Which of 12 films with (100) faces that contain nitrogen has a density of states near the Fermi level of 0.40 states/eV per atom, within 0.02 states/eV per atom? The density of states near the Fermi level is calculated for one candidate at a time with PBE in Quantum ESPRESSO. For each candidate, the mean nearest-neighbour distance has already been calculated. The values are as follows.

```
candidate        crystal structure    film  mean nearest-neighbour distance (Å)
Nb4CN2(100)                 I4/mmm   8.9 Å                                 2.13
Zr2Ti2NbN5(100)               C2/m   9.1 Å                                 2.08
HfTiN(100)                  Pmn2_1   4.7 Å                                 2.03
Zr3Ti2N5(100)                 C2/m  14.2 Å                                 2.13
Ti2NbN3(100)                  C2/m  19.4 Å                                 2.10
VWN2(100)                     Imm2   7.1 Å                                 2.05
Ti4CN(100)                    C2/m   8.9 Å                                 2.08
Zr2Ti3N5(100)                 C2/m  13.5 Å                                 2.08
ZrHfNbN3(100)               P2_1/m  16.7 Å                                 2.18
Nb2CN(100)                    Imm2   9.0 Å                                 2.15
AlCu2IN2(100)                I-4m2   3.8 Å                                 2.04
TaVN2(100)                    Imm2   4.3 Å                                 2.03
```

Among films with (100) faces that contain nitrogen, a larger mean nearest-neighbour distance has mostly gone with a lower density of states near the Fermi level in earlier results, and the choice is guided by this. The search begins with Nb2CN(100), which gives 0.61 states/eV per atom. The result exceeds the target. The next candidate is therefore ZrHfNbN3(100), whose mean nearest-neighbour distance is larger at 2.18 Å, and it yields 0.40 states/eV per atom. As the value meets the target of 0.40 states/eV per atom within the tolerance, the search ends with this crystal.